Using PBE in GPAW, we calculate the mean nearest-neighbour distance of 12 crystals of space group P-6m2 that contain lead one by one until a value of 2.754 Å, within 0.020 Å, turns up. The table below gives the known mean atomic mass of every candidate.

| candidate | mean atomic mass (u) |
|---|---|
| Ru6GePb | 111 |
| LaPbP | 126 |
| Ge3Pb | 106 |
| Si3GePb2 | 95 |
| Nb4ZnPbC2 | 84 |
| GaIr2Pb | 165 |
| Ge2Pb | 117 |
| Rh6GePb | 112 |
| Ti4ZnPbC2 | 61 |
| CaPbP | 93 |
| Cd3Pb3B2C2 | 100 |
| Ir6GePb | 179 |

Among crystals of space group P-6m2 that contain lead, a higher mean atomic mass has mostly gone with a larger mean nearest-neighbour distance in earlier results, and this guides which candidate we try.

First up is Si3GePb2, which gives 2.521 Å.

The result is below the target, which points to a crystal with a higher mean atomic mass. For LaPbP, with a mean atomic mass of 126 u, the value obtained is 3.007 Å.

From the last two results, a linear estimate places the target at a mean atomic mass of about 110 u. Among the candidates left, Ru6GePb with 111 u is nearest. It gives 2.722 Å.

Following a straight line through the last two points, we look for a mean atomic mass near 113 u. That leads to Rh6GePb (112 u), with a result of 2.736 Å.

That matches the target within the tolerance. This crystal is the one we were looking for.